### Matching a required minimum direct gap within crystals that contain selenium

Among 17 crystals that contain selenium, a minimum direct gap of 0.967 eV, within 0.060 eV, is sought. Each candidate is calculated in turn with LDA (VWN) in FLEUR MaX-R8.1. Structures were relaxed beforehand with r2SCAN+D3(BJ).

The mean atomic mass of each candidate is already known:

<table>
<tr><th>candidate</th><th>structure</th><th>mean atomic mass (u)</th></tr>
<tr><td>Sc2Sb2Te3Se3</td><td>Pm</td><td>95.31</td></tr>
<tr><td>SnSeS</td><td>P6_3mc</td><td>76.58</td></tr>
<tr><td>WMoSe2S2</td><td>Pm</td><td>83.64</td></tr>
<tr><td>SiSe2</td><td>CdI2 type</td><td>62.01</td></tr>
<tr><td>MoSeS</td><td>P6_3mc</td><td>68.99</td></tr>
<tr><td>Ga2TeSe</td><td>P3m1</td><td>86.50</td></tr>
<tr><td>ZrPtSe2S2</td><td>Pm</td><td>84.73</td></tr>
<tr><td>InSe</td><td>R3m</td><td>96.90</td></tr>
<tr><td>GaInTeSe</td><td>R3m</td><td>97.78</td></tr>
<tr><td>PtSnSe2S2</td><td>P2/m</td><td>89.31</td></tr>
<tr><td>SiSe2</td><td>Ibam</td><td>62.01</td></tr>
<tr><td>Bi2TeSe2</td><td>R-3m</td><td>140.70</td></tr>
<tr><td>InSe</td><td>P6_3/mmc</td><td>96.90</td></tr>
<tr><td>MoSeS</td><td>P-3m1</td><td>68.99</td></tr>
<tr><td>ZrHf2Se2S4</td><td>C2/m</td><td>81.60</td></tr>
<tr><td>Bi4Te4SeS</td><td>P2/m</td><td>145.74</td></tr>
<tr><td>AlSe</td><td>C2/m</td><td>52.98</td></tr>
</table>

Within crystals that contain selenium, earlier results show mean atomic mass and minimum direct gap mostly moving in opposite directions, a higher mean atomic mass with a smaller minimum direct gap. This guides the search.

ZrHf2Se2S4 is calculated first and gives 0.728 eV.

The value lies below the target, so MoSeS (P6_3mc) is chosen for its lower mean atomic mass, 68.99 u. It yields 1.524 eV.

Drawing a straight line through the two most recent results points to a mean atomic mass of roughly 77.81 u. Among the candidates left, SnSeS lies closest, at 76.58 u, and its calculation returned 0.909 eV.

The result is within the tolerance. This crystal is the one sought, found after three runs.